Finding the pressure that gives W3MoS8 (P-6m2) the wanted effective electron mass

For W3MoS8 (P-6m2), we look for the pressure at which the effective electron mass comes to 1.18 mₑ, allowing 0.01 mₑ either way. We use GFN1-xTB in tblite for each calculation. For this question, the runs are limited to 0, 1.5, 3 and 6 GPa. Other settings cannot be computed here.

At 0 GPa, the first calculation gives 0.89 mₑ.

Here is what we know so far: the first run used the end of the range, and its value is too low. The remaining settings all lie on one side of it. Trying 1.5 GPa next, we get 0.92 mₑ.

That was the right direction, but we are still short of the target. Going on to 3 GPa gives 0.95 mₑ.

We moved in the right direction, but not far enough yet. The next run is at 6 GPa, and it gives 1.18 mₑ.

This result is within the tolerance, and we are done after four runs.

Here are all the runs from this walkthrough, shown in the order we ran them.

| pressure (GPa) | electron mass (mₑ) |
|---|---|
| 0 | 0.89 |
| 1.5 | 0.92 |
| 3 | 0.95 |
| 6 | 1.18 |